This section identifies which of 11 films with (10-10) faces that contain oxygen has an electron affinity of 4.072 eV, within 0.090 eV. The electron affinity is calculated for one candidate at a time with PBEsol in the unnamed code. The table below lists the mean nearest-neighbour distance of each candidate, taken from earlier calculations.

| candidate | crystal structure | film | mean nearest-neighbour distance (Å) |
|---|---|---|---|
| ZnO(10-10) | wurtzite | 5.6 Å | 1.871 |
| MgZnO2(10-10) | R-3m | 4.3 Å | 1.890 |
| Mg3ZnO4(10-10) | – | 12 Å, Zn at the surface | 1.992 |
| WTeO6(10-10) | R-3 | 4.4 Å | 1.840 |
| Mg3Zn2CdO6(10-10) | P31m | 14.9 Å | 1.960 |
| LaYO3(10-10) | R32 | 5.2 Å | 2.186 |
| K2Ge2Pb2O7(10-10) | P-3 | 15.0 Å | 1.966 |
| AlInCu2O4(10-10) | P-3m1 | 13.3 Å | 1.881 |
| AlAgO2(10-10) | P6_3/mmc | 12.5 Å | 1.938 |
| SrNiO3(10-10) | P6_3mc | 4.6 Å | 1.990 |
| ZrGe2O6(10-10) | P-31m | 12.7 Å | 1.868 |

In earlier work on films with (10-10) faces that contain oxygen, crystals with a larger mean nearest-neighbour distance were mostly found to have a smaller electron affinity. The search uses this tendency to select candidates.

Calculated first, Mg3ZnO4(10-10) has an electron affinity of 3.687 eV.

As the result falls short of the target, the next candidate has a smaller mean nearest-neighbour distance. This is K2Ge2Pb2O7(10-10), at 1.966 Å, which gives 2.289 eV.

The calculation for K2Ge2Pb2O7(10-10) contradicts the rule of thumb, moving the result away from the target. Other factors besides the mean nearest-neighbour distance play a role, and the search continues. Since the result is too low, WTeO6(10-10) is chosen next for its smaller mean nearest-neighbour distance (1.840 Å). Its calculation yields 7.585 eV.

Following a straight line through the two most recent results leads to a mean nearest-neighbour distance near 1.924 Å. The next candidate is therefore AlAgO2(10-10), at 1.938 Å, giving 4.105 eV.

This crystal thus meets the target of 4.072 eV within the tolerance and ends the search after four runs.